Here are 13 crystals of two elements. We want one whose Young's modulus comes to 231.33 GPa, within 7.00 GPa. Candidates are calculated one after another with PET-OMAD-S in UPET. Earlier calculations already give the mean nearest-neighbour distance of each candidate. The table below lists them.

```
candidate	mean nearest-neighbour distance (Å)
InAs (rock salt)	2.83
Pt3Ge (Cu3Au type)	2.77
LiI (zinc blende)	2.74
Ca2Si (Pnma)	3.00
Si9C (I-4m2)	2.24
Ta2Si (I4/mcm)	2.59
Ge2B13 (R-3m)	1.80
GaRh (P2_13)	2.51
RhBi (NiAs type)	2.76
TiO2 (rutile)	1.94
PtRu2 (CdI2 type)	2.61
Ag3Hg (Cu3Au type)	2.91
LiZn3 (P6_3/mmc)	2.65
```

The choice of candidates draws on a trend seen in crystals of two elements. There, a larger mean nearest-neighbour distance mostly goes with a lower Young's modulus.

The first calculation is for RhBi. It yields 115.92 GPa.

The result is too low. The next pick is Si9C, with a smaller mean nearest-neighbour distance of 2.24 Å. It returns 145.61 GPa.

That is too low, so the next candidate should have a smaller mean nearest-neighbour distance. The choice is TiO2, whose mean nearest-neighbour distance is 1.94 Å. It gives 229.43 GPa.

The result falls within the tolerance. This is the crystal the search set out to find.